Which of the selenium-doped crystals had the wanted maximum gap near the Fermi level

We looked among 13 selenium-doped crystals for one whose maximum gap near the Fermi level came to 0.89 eV, within 0.10 eV, calculating one candidate after another with PBEsol in the unnamed plane-wave code.

For each candidate, the change in volume per atom was known from previous calculations. These values are collected in the following table.

\begin{tabular}{lrrr}
\hline
candidate & crystal structure & defect & change in volume (\%) \\
\hline
CaZrS3 & Pnma & Se-doped, cell of 40 atoms & 0.62 \\
AlGa4InAs2P4 & Cm & Se-doped, cell of 36 atoms & 1.17 \\
LiH3C3N3ClO3 & R3m & Se-doped, cell of 56 atoms & 2.19 \\
GaInO3 & P6\_3/mmc & Se-doped, cell of 30 atoms & 5.38 \\
InN & wurtzite & Se-doped, cell of 48 atoms & 0.09 \\
MgCd2Hg2Te5 & I-4m2 & Se-doped, cell of 30 atoms & -1.17 \\
GeS2 & Fdd2 & Se-doped, cell of 36 atoms & 0.77 \\
ZnTe & P6\_422 & Se-doped, cell of 24 atoms & -1.71 \\
La2O3 & P-3m1 & Se-doped, cell of 45 atoms & 4.21 \\
SiC & P6\_3mc & Se-doped, cell of 48 atoms & 1.28 \\
MgTe & NiAs type & Se-doped, cell of 48 atoms & -0.87 \\
KClO3 & P2\_1/m & Se-doped, cell of 40 atoms & 1.06 \\
AgCSN & C2/c & Se-doped, cell of 32 atoms & 1.27 \\
\hline
\end{tabular}

Among selenium-doped crystals, a larger change in volume per atom had mostly gone together with a larger maximum gap near the Fermi level in earlier results. The search made use of this.

1. The first candidate was Se-doped AgCSN, with a maximum gap near the Fermi level of 2.17 eV.
2. The value was too high, pointing to a smaller change in volume per atom. The next candidate, Se-doped MgTe with −0.87 %, gave 0.89 eV.

With that result, the search had found its crystal after two runs.